**The thickness of a film with (10-10) faces at which MgTe (wurtzite) reaches a desired minimum direct gap**

This search asks which thickness of a film with (10-10) faces gives MgTe (wurtzite) a minimum direct gap of 2.353 eV, to within 0.020 eV. Each step is a WC calculation in Quantum ESPRESSO. The atomic positions and cell shapes are relaxed beforehand with PBE. We can compute the crystal only at 4, 8, 12 and 16 Å.

We start at 4 Å and obtain 2.845 eV.

No setting lies past the first one, and that first run gives a value that is too high. The search therefore turns to the remaining side and tries 12 Å, which produces 2.351 eV. This result lies close enough to the target of 2.353 eV, and the search ends after two runs.